The goal is to find the pressure that gives H3C8NOF2 (P2_1/c) a lattice parameter b of 4.3785 Å, within 0.0100 Å. Calculations with optPBE-vdW in VASP 6.6.1 are used for this. The set of possible settings is 0, 2, 4 and 6 GPa, and no others can be run.

The search begins at 2 GPa. Here the result is 4.5230 Å.

So far the result is too high. Since pressure usually shortens the lattice parameters, the next setting should be 4 GPa. The run with 4 GPa gives 4.4389 Å.

A straight line through the last two runs reaches the target at about 5.4 GPa. The nearest available setting is 6 GPa. It gives 4.3746 Å.

The result matches 4.3785 Å within the tolerance. So the search stops after three runs.